To determine the biaxial strain in the (001) plane that gives SiO2 (rutile) an elastic constant C11 of 419.86 GPa (within 5.00 GPa), I performed calculations with PBEsol in Quantum ESPRESSO 7.5. The available data are limited to the settings 0, +0.8, +1.6 and +2.4 %.

The run at +0.8 %, with which I began, gives 388.04 GPa. The value is below the target, and a single run does not show which way to go. A second calculation at +2.4 % gives 323.70 GPa. From the last two runs, a linear estimate puts the target at roughly +0.01 %. At 0 %, the nearest available setting, the result is 420.25 GPa. That is close enough to 419.86 GPa, and the search is complete.